Find, among 13 films with (11-20) faces that contain tellurium, one with an ionisation energy of 5.35 eV within 0.05 eV. Each candidate is calculated in turn with PBE0@PBE in GPAW. Structures: relaxed with PBE before the calculations reported here.

Below, band gap for each candidate, taken from earlier calculations.

```
candidate           crystal structure                     film  band gap (eV)
ZnCd3Te2Se2(11-20)               P3m1                   11.1 Å          2.584
Mg3TeSeS(11-20)                  P3m1                    8.6 Å          3.771
GeTe(11-20)                         –  13 Å, Ge at the surface          1.621
Cd3Te2Se(11-20)                  P3m1                    9.2 Å          2.649
Zn2TeSe(11-20)                    R3m                    8.4 Å          3.199
BeCdTeSe(11-20)                  P3m1                    8.3 Å          3.270
SnPbTeS(11-20)                    R3m                    4.4 Å          2.417
CdTe(11-20)                  wurtzite                   11.7 Å          2.719
CdGe2Te3(11-20)                     –  13 Å, Cd at the surface          1.489
SnPbTeSe(11-20)                   R3m                    4.5 Å          2.360
MgCdTe2(11-20)                    R3m                   13.9 Å          3.030
MgZnTe2(11-20)                   P3m1                   13.4 Å          3.341
Ge2PbTe3(11-20)                     –  13 Å, Pb at the surface          1.471
```

Earlier results for films with (11-20) faces that contain tellurium show that a larger band gap mostly goes with a higher ionisation energy. This guides the choice.

1. The first candidate is BeCdTeSe(11-20), with an ionisation energy of 6.51 eV.
2. Too high, so the next pick has a smaller band gap: GeTe(11-20), 1.621 eV, giving 5.32 eV.

This is the one looked for. It agrees with 5.35 eV within the tolerance.